## Step by step: matching a target maximum zone-centre phonon frequency without LO shift among crystals of three elements

Among 16 crystals of three elements, we look for one whose maximum zone-centre phonon frequency without LO shift comes to 588 cm⁻¹, allowing 20 cm⁻¹ either way. We calculate the maximum zone-centre phonon frequency without LO shift with PBEsol in VASP 6.6.1, one crystal at a time.

For each candidate, the bulk modulus is already known from earlier calculations. The table that follows lists them.

```
candidate,bulk modulus (GPa)
ScAlSb2 (P4/mmm),67.06
GaIn2Sb3 (I-4m2),45.13
TiTaN (P3m1),247.12
TaFeSb (half-Heusler),193.04
ScCuS2 (I-42d),78.44
LaOs2Si2 (I4/mmm),152.16
GaBN2 (P3m1),245.38
Zr3C2N (I4/mmm),248.09
AlAuTe2 (I-42d),57.04
FeNi6Pt (Fm-3m),230.11
KPbCl3 (cubic perovskite),24.86
TiAlRu2 (Heusler),228.53
BaTiSe3 (P3m1),55.58
LaTlHg2 (Heusler),60.75
AlInTe2 (I4/mcm),29.10
YAgS2 (P3m1),72.67
```

Earlier calculations on crystals of three elements show a trend that guides our choice: crystals of this kind with a higher bulk modulus mostly have a higher maximum zone-centre phonon frequency without LO shift.

The first candidate is TaFeSb. Its maximum zone-centre phonon frequency without LO shift comes out as 278 cm⁻¹.

Too low. So the next pick has a higher bulk modulus. Zr3C2N, with 248.09 GPa, gives 588 cm⁻¹.

Zr3C2N meets the target with 588 cm⁻¹. The search took two runs.